# Finding a target formation energy among crystals that contain phosphorus

The task: among 12 crystals that contain phosphorus, find one with a formation energy of -0.80 eV/atom, within 0.05 eV/atom. Each candidate is calculated in turn with PBEsol in VASP 6.6.1. Earlier calculations give the volume per atom of each candidate. The table lists them.

| candidate | volume per atom (Å³) |
|---|---|
| In3SbP2 (P3m1) | 28.27 |
| Zr4P4C (I4/mmm) | 23.63 |
| Al2InAs2P (Imm2) | 23.66 |
| Ru3OsP8 (C2/m) | 14.36 |
| Ga4In2AsP5 (Cm) | 22.18 |
| B3P2N (Imm2) | 9.51 |
| Ga3Sb4As2P5 (R3m) | 26.18 |
| CaCd2P2 (P-3m1) | 21.70 |
| Sr2InPO6 (P4/mmm) | 12.18 |
| Si3Sn3P8 (Pm) | 22.94 |
| ZrCuSiP (P4/nmm) | 14.83 |
| AgPO3 (Fd-3m) | 9.67 |

Among crystals that contain phosphorus, a larger volume per atom mostly goes with a higher formation energy. Earlier results show this. We use it to pick the next candidate. We start with Ga4In2AsP5. The result is -0.28 eV/atom. That is too high. So a crystal with a smaller volume per atom comes next: ZrCuSiP, whose volume per atom is 14.83 Å³. It gives -0.82 eV/atom. This is within the tolerance. It is the crystal we were looking for.